Calculations with PBEsol in Quantum ESPRESSO are used to find the biaxial strain in the (001) plane at which the strain normal to the plane of HfN (zinc blende) equals -1.237 % within 0.200 %. Only the settings -2.4, -1.2, +1.2 and +2.4 % are available for calculation, and no values in between can be run.

First, +2.4 %: the run gives -2.423 %. It is known that a crystal that is stretched in a plane usually gets thinner across it. Because the current value is too low, the next run used -1.2 % and obtained 1.226 %.

By a straight line through the last two runs, the target lies at about +1.2 %. Taking the nearest setting, +1.2 %, the result is -1.212 %. That result is within the tolerance, and the search stops after three runs.